We vary the thickness of a film with (010) faces for WP2 (Cmc2_1). The goal is a density of states near the Fermi level of 0.278 states/eV per atom, within 0.010 states/eV per atom. The calculations use revPBE in PySCF. Before these calculations, all structures were relaxed with PBEsol. Only a fixed set of settings is available. These are 5.6, 11.1, 16.7 and 22.3 Å.

A first run at 5.6 Å gives 0.744 states/eV per atom.
The first run was made at an extreme setting. Its result was too high. That leaves only the settings on one side. The next choice is 16.7 Å, which gives 0.308 states/eV per atom.
The step went in the right direction. It was not large enough. At 22.3 Å we get 0.276 states/eV per atom.
The tolerance is met. The search took three runs in total.